The question considered here is which thickness of a film with (11-20) faces brings the mean nearest-neighbour distance of Be2CdHgS4 (P3m1) to 2.189 Å, to within 0.002 Å. It is answered by calculations in UPET with PET-OMat-S+D3(BJ). Runs were possible at 3.7, 5.6, 7.5 and 9.3 Å only, and the discussion below is confined to these settings.

Beginning at 5.6 Å, the first run returns 2.212 Å.
Because the value is too high and one run does not show which way to move, a second setting, 3.7 Å, is tried. The result there is 2.189 Å.
With this result, the target of 2.189 Å is met within the tolerance, and the search concludes after two runs.